### TiAl2Bi3O9 (P4/mmm): adjusting the pressure to reach a set density

Problem: at which pressure does the density of TiAl2Bi3O9 (P4/mmm) reach 8.980 g/cm³, within 0.030 g/cm³? We answer this with MACE-MPA-0 calculations in MACE. Calculations are available only at the following settings: 0, 4, 8 and 12 GPa.

The first run, at 0 GPa, gives 8.415 g/cm³. The value so far is too low. Because pressure raises the density, the next setting should lie on the side this indicates, so we try 8 GPa. It gives 8.793 g/cm³. Next, a straight line through the two latest points suggests about 12.0 GPa. The nearest available choice, 12 GPa, yields 8.968 g/cm³. This is within the tolerance, so the search ends.